**The width of the top valence band of crystals that contain tin: a screening study**

Among 10 crystals that contain tin, a crystal with a width of the top valence band of 1.18 eV, within 0.08 eV, is sought. Each candidate is calculated in turn with PBEsol using the unnamed plane-wave code. For each candidate, the shortest interatomic distance from previous calculations is given in the table below.

\begin{tabular}{lrr}
\hline
candidate & structure & shortest distance (Å) \\
\hline
ZnSnO3 & R3c & 1.99 \\
SnSe & GeS type & 2.73 \\
ZnSnN2 & Pna2\_1 & 2.04 \\
CaSnF6 & R-3 & 1.98 \\
SnO2 & rutile & 2.07 \\
Cd2SnO4 & Pbam & 2.06 \\
SnS & GeS type & 2.61 \\
ZnSnO3 & R-3 & 2.02 \\
CsSnI3 & cubic perovskite & 3.06 \\
ZnSnP2 & chalcopyrite & 2.36 \\
\hline
\end{tabular}

In earlier results for crystals that contain tin, the width of the top valence band is mostly larger when the shortest interatomic distance is larger. This relation is used to select the next candidate.

First, ZnSnO3 (R-3) is calculated. Its width of the top valence band is 0.27 eV. With the result too low, the search turns to a larger shortest interatomic distance. ZnSnP2, with 2.36 Å, gives 1.47 eV. Too high. Moving to a smaller shortest interatomic distance, the next candidate is SnO2 (2.07 Å), with a result of 1.24 eV. This crystal therefore meets the criterion, and the search stops after three runs.